### Determination of the strain along [11-20] under uniaxial stress required for a target band gap in GaAlP2 (P3m1)

The strain along [11-20] under uniaxial stress at which the band gap of GaAlP2 (P3m1) reaches 2.861 eV, within 0.020 eV, was determined from PBE0 calculations performed with VASP. The crystal structures had been relaxed beforehand with PBEsol. Only the settings -3, -2, -1 and 0 % could be sampled in the calculations.

The first calculation, performed at 0 %, yielded 2.943 eV. The first run sat at the edge of the available settings and exceeded the target. The search therefore moved inward to -1 %, where the result was 2.850 eV.

Agreement within the tolerance was thereby reached after two runs, and the search was ended. Exactly 2.861 eV would be reached at approximately -0.88 %, as estimated by interpolation between the runs.